Which share of Si replaced by Ge gives FeSi2 (P4/mmm) a shear modulus of 84 GPa, within 2 GPa, is the question here, and calculations with PBEsol in the unnamed code settle it. Runs are available at 0, 25, 50, 75 and 100 % and at no other settings.

A first run at 25 % returns 121 GPa. The first value is too high, but the way down is not yet clear. A run at 50 % gives 109 GPa.

The last step goes the right way but not far enough, so the next run moves further, to 75 %, and gives 93 GPa. The two most recent runs define a straight line that meets the target at about 89 %. The run at 100 %, the nearest available setting, gives 84 GPa. With this result inside the tolerance, the search concludes.